This part looks for the share of Nb replaced by Ta that gives Nb2AsP (Cm) a transverse speed of sound of 3.125 km/s, within 0.020 km/s. All runs use PET-MAD-S 1.6 in UPET. The workflow supports runs at 0, 25, 50 and 75 % and at no other settings.

At 50 %, the first run gives 3.241 km/s. This is above the target, and one point is not enough to show which way to move. A second run at 25 % gives 3.404 km/s.

Drawing a straight line through the last two results puts the target at about 68 %. We run at 75 %, the closest setting available, and get 3.130 km/s. That is within the tolerance, so the search stops here.